To find the strain along [001] under uniaxial stress that brings the band gap of HfO2 (P4_2/nmc) to 4.389 eV within 0.030 eV, runs with PBEsol in VASP are made at several settings. Runs could be performed at -2.4, -1.2, 0, +1.2 and +2.4 % and at no other settings.

At −2.4 %, the first run yields 4.297 eV.

With the first run placed at the extreme end of the range and its result too low, the search could only move in one direction. 0 % was therefore tried next, giving 4.525 eV.

By a linear estimate from the last two runs, the target lies at about −1.4 %. At −1.2 %, the nearest setting available, the value is 4.452 eV.

In the end, none of the available settings is suitable. The target of 4.389 eV sits between the results of −2.4 % and −1.2 %, neither of which is close enough. The best available is −1.2 %, at 4.452 eV, while linear interpolation points to about −1.7 %.